Calculations with MEAM in LAMMPS were used to establish the pressure at which CoPt (P4/mmm) attained a lattice parameter a of 2.6849 Å, with a tolerance of 0.0008 Å. The grid of settings comprised 0, 1.5, 3, 4.5 and 6 GPa only.

The initial setting was 0 GPa, giving 2.6893 Å.

The value obtained so far was too high. Since pressure usually shortens the lattice parameters, the next run used 3 GPa, which gave 2.6814 Å.

A straight line through the last two runs reached the target at about 1.7 GPa. The nearest available setting was 1.5 GPa, which gave 2.6852 Å.

The value was within the tolerance, and the search was complete after three runs.